Setting the band gap of LiGaS2 (I-42d) by adjusting the share of S replaced by Se

This search targets a band gap of 2.73 eV (within 0.05 eV) for LiGaS2 (I-42d) by varying the share of S replaced by Se. All runs use PBEsol in VASP 6.6.1. Calculations were feasible at 0, 25, 50, 75 and 100 % and at no other setting.

A first calculation at 0 % results in 3.03 eV. My first result, obtained at one limit of the settings, exceeded the target. With only one direction left to explore, I ran 50 % next and obtained 2.55 eV.

The last two runs, joined by a straight line, put the target at roughly 31 %. At 25 %, the nearest available setting, I find 2.76 eV. This matches the target of 2.73 eV within the tolerance, so I stopped the search after three runs.

All calculations described above appear in the following table, in the order they were made.

| share replaced (%) | band gap (eV) |
|---|---|
| 0 | 3.03 |
| 50 | 2.55 |
| 25 | 2.76 |